Which of these 11 crystals that contain gallium reaches a Young's modulus of 188 GPa (within 7 GPa)? We check one candidate after another with PET-MAD-S 1.6 calculations in UPET 0.3.1.

From previous calculations, we already know the mean nearest-neighbour distance of every candidate. They are listed below.

| candidate | structure | mean nearest-neighbour distance (Å) |
|---|---|---|
| GaW4Te8 | F-43m | 2.63 |
| Al3GaBiSb3 | Pmm2 | 2.68 |
| AlGa3In2N6 | P31m | 1.95 |
| Al3GaSb3P | Amm2 | 2.53 |
| Al3Ga3Au2Ir2 | Pm | 2.52 |
| Ga2In3N5 | Imm2 | 2.02 |
| Al2Ga2SbAs3 | R3m | 2.48 |
| GaAlN2 | R3m | 1.90 |
| LuGaIn2O6 | R3 | 2.05 |
| GaIn3Sb3P | Amm2 | 2.61 |
| Ga3SbPN | P3m1 | 2.21 |

To choose among the candidates, we lean on earlier results for crystals that contain gallium. In those, a larger mean nearest-neighbour distance mostly came with a lower Young's modulus.

The first candidate is Ga3SbPN, and its Young's modulus comes out as 81 GPa. Too low, so the next candidate should have a smaller mean nearest-neighbour distance. We take GaAlN2 (1.90 Å) and get 303 GPa. Drawing a straight line through the last two points, the target should be near a mean nearest-neighbour distance of 2.06 Å. We take LuGaIn2O6 (2.05 Å), the nearest one left, and get 188 GPa. So this crystal matches within the tolerance, and the search stops here.